Choice of share of Cl replaced by I for a target maximum zone-centre vibration frequency in CsCl (CsCl type)

Problem: at which share of Cl replaced by I does the maximum zone-centre vibration frequency of CsCl (CsCl type) reach 115.45 cm⁻¹, within 2.00 cm⁻¹? Calculations with PBEsol in VASP answer this. The set of settings for which results can be obtained is limited to 0, 25, 75 and 100 %.

First run: 100 %, result 67.16 cm⁻¹. The first run used a setting at one end of the range, and its value was too low. Only settings on one side remain, so the next run uses 75 %. It gives 77.91 cm⁻¹. The step was in the right direction but too small. At 0 %, further along, the value is 115.38 cm⁻¹. This meets the target 115.45 cm⁻¹ within the tolerance. The search ends, having taken three runs.